**Search for a target elastic constant C12 among crystals with the cubic Laves structure**

Among 9 crystals with the cubic Laves structure, a crystal with an elastic constant C12 of 155 GPa, within 5 GPa, was sought by calculating the elastic constant C12 of one candidate after another with MACE-MPA-0 in MACE.

The volume per atom of each candidate is known from earlier calculations and is listed in the following table.

\begin{tabular}{lr}
\hline
candidate & volume per atom (Å³) \\
\hline
KBi2 & 36.828 \\
ThPt2 & 19.990 \\
Mg2Hf & 21.476 \\
V2W & 14.354 \\
NbZn2 & 15.176 \\
KAs2 & 24.222 \\
TaFe2 & 13.222 \\
ZrCo2 & 13.888 \\
KSb2 & 32.313 \\
\hline
\end{tabular}

The choice was guided by earlier results for crystals with the cubic Laves structure, in which a larger volume per atom usually accompanied a lower elastic constant C12.

The initial candidate, KSb2, has a calculated elastic constant C12 of 28 GPa. Since the value falls short of the target, the next candidate is V2W, whose volume per atom is smaller at 14.354 Å³. Its result is 159 GPa. Its result meets the target of 155 GPa within the tolerance, which identifies it as the crystal sought.